## Adjusting the pressure to set the lattice parameter c of Si4Ge2Sn3C5 (Cm)

Let us ask at what pressure the lattice parameter c of Si4Ge2Sn3C5 (Cm) equals 9.982 Å, allowing a tolerance of 0.005 Å. The answer comes from calculations with r2SCAN, made in VASP 6.6.1. We are restricted to the settings 0, 1.5, 3 and 4.5 GPa, since these are the only ones for which calculations can be run.

The first run, at 1.5 GPa, gives 10.014 Å.

It helps here to recall that pressure usually shortens the lattice parameters. The value obtained so far is too high, so the next run uses 3 GPa, on the side this indicates, and yields 9.982 Å.

This is close enough to the target, and no further run is needed.